# Locating the target band gap in a screen of crystals that contain caesium

This report tracks a search among 13 crystals that contain caesium for a band gap of 5.013 eV within 0.200 eV, using WC in FLEUR MaX-R8.1, one candidate per run. Structures come from an earlier relaxation with r2SCAN.

The candidates and their known mean atomic masses are listed below.

```
candidate          structure  mean atomic mass (u)
CsSnBr3     cubic perovskite                 98.27
CsCdCl3     cubic perovskite                 70.33
Cs2CdCl4              I4/mmm                 74.29
CsSnI2Br                Pmmm                117.06
Cs2PtI6                Fm-3m                135.81
CsKF2                 P4/mmm                 52.50
Cs2GeF6                Fm-3m                 50.27
Cs3AgO              P6_3/mmc                104.52
CsPbI3      cubic perovskite                144.16
CsMgF3      cubic perovskite                 42.84
Cs2AgAsBr6             Fm-3m                 92.80
CsAu3Se2               P-3m1                146.96
Cs3CuO              P6_3/mmc                 95.66
```

For crystals that contain caesium, earlier results link a higher mean atomic mass mostly to a smaller band gap. The next candidate is chosen accordingly. Starting with Cs2AgAsBr6, we obtain a band gap of 0.666 eV. The result is below the target, so the next candidate has a lower mean atomic mass. CsMgF3, at 42.84 u, gives 6.870 eV. Linear estimate from the last two results: mean atomic mass about 57.79 u. Nearest remaining: CsKF2, with 52.50 u, giving 5.126 eV. With the target, 5.013 eV, met, this is the crystal sought. The search ends after three runs.